On the biaxial strain in the (11-20) plane required for a chosen band gap in Sr6Li2SbAsO12 (R-3)

At which biaxial strain in the (11-20) plane does the band gap of Sr6Li2SbAsO12 (R-3) come to 3.230 eV, within 0.010 eV? This question is addressed by PBEsol calculations performed with the unnamed plane-wave code. The search is restricted to the discrete settings -1.6, -0.8, 0, +0.8 and +1.6 %.

A first run is performed at +1.6 % and gives 3.025 eV.

Because the first run, performed at the limiting setting, fell short of the target, the search is confined to one side, and 0 % is evaluated next, yielding 3.167 eV.

A linear estimate based on the last two runs places the target near -0.71 %. The closest setting available is -0.8 %, which yields 3.223 eV.

As this matches 3.230 eV within the tolerance, the procedure is complete after three runs.